The task is to find the biaxial strain in the (110) plane at which the volume per atom of CdO (zinc blende) reaches 16.28 Å³, within 0.02 Å³. We answer this with PBEsol calculations in GPAW 26.7.0. You can pick from -2, -1, 0, +1 and +2 %, and no other settings are possible for the runs.

At 0 %, our first calculation gives 16.08 Å³. A value that is too low has to be corrected, and because stretching a crystal usually gives it more volume, the correction means going to +1 %. That run gives 16.18 Å³. The linear estimate from the last two runs is about +2.0 %. At +2 %, the nearest available setting, we get 16.29 Å³. The run at +2 % gives 16.29 Å³, which is within tolerance. The search took three runs.